## Search over pressure for a target density in Co2Ir (I4/mmm)

At which pressure does the density of Co2Ir (I4/mmm) reach 14.634 g/cm³, within 0.030 g/cm³? Calculations with CHGNet 0.3.0 in the chgnet package answer this. Sampling is restricted to 0, 2.5, 5 and 10 GPa, with nothing in between.

A first calculation at 0 GPa returns 14.302 g/cm³.

The value so far is too low. Since pressure raises the density, the next run moves to 5 GPa, which gives 14.640 g/cm³.

After two runs, 5 GPa gives 14.640 g/cm³, which meets the target of 14.634 g/cm³.

Between the runs, an interpolation places exactly 14.634 g/cm³ at about 4.91 GPa.